**Adjusting biaxial strain in the (0001) plane to obtain a given mean nearest-neighbour distance for GeSnSeS (R3m)**

This section determines the biaxial strain in the (0001) plane at which GeSnSeS (R3m) attains a mean nearest-neighbour distance of 2.739 Å, within 0.003 Å, using PBEsol calculations carried out in the unnamed plane-wave code. Calculations are available at -2, -1, 0, +1 and +2 % and at no other settings.

We begin at 0 %, where the calculation yields 2.725 Å.

The value so far is too low. Since stretching a crystal usually moves its atoms apart, the next setting is +1 %, which gives 2.739 Å. Here the result agrees with the target of 2.739 Å to within the tolerance, and the search closes after two runs.